The task is to find, among 10 crystals that contain selenium, a crystal with a band gap of 2.6 eV, within 0.1 eV. We calculate the band gap for one candidate after another, with HSE06@PBE in GPAW 26.7.0. We take the crystal structures as relaxed earlier with PBEsol.

For every candidate the mean atomic mass is known in advance, as listed below.

```json
[
  {"candidate": "CaZnSeS", "structure": "R3m", "mean atomic mass (u)": 54.1},
  {"candidate": "Mg3SeO6", "structure": "R-3", "mean atomic mass (u)": 24.8},
  {"candidate": "ZnBeCd2Se4", "structure": "Pmm2", "mean atomic mass (u)": 76.9},
  {"candidate": "K4Li4Se3S", "structure": "I4mm", "mean atomic mass (u)": 37.8},
  {"candidate": "Al2SeS", "structure": "Pmn2_1", "mean atomic mass (u)": 41.2},
  {"candidate": "La4SeS3O4", "structure": "Cm", "mean atomic mass (u)": 66.2},
  {"candidate": "Mg7PbTe2Se6", "structure": "Amm2", "mean atomic mass (u)": 69.1},
  {"candidate": "Cd4Pb2SeS5", "structure": "P3m1", "mean atomic mass (u)": 91.9},
  {"candidate": "CdSnSe2", "structure": "R3m", "mean atomic mass (u)": 97.3},
  {"candidate": "BaZnTeSe", "structure": "R3m", "mean atomic mass (u)": 102.3}
]
```

To choose among the candidates, we use a trend seen in earlier results for crystals that contain selenium: those with a higher mean atomic mass mostly show a smaller band gap.

1. For K4Li4Se3S, the first crystal we calculate, the band gap is 3.7 eV.
2. This is too high, so we turn to a crystal with a higher mean atomic mass: La4SeS3O4, whose mean atomic mass is 66.2 u. It gives 2.0 eV.
3. The last two results give a linear estimate. The target should lie at a mean atomic mass of about 56.2 u. Among those left, CaZnSeS is closest at 54.1 u. It yields 2.6 eV.

The result lies within the tolerance, which makes this the crystal sought. No further candidates need to be checked.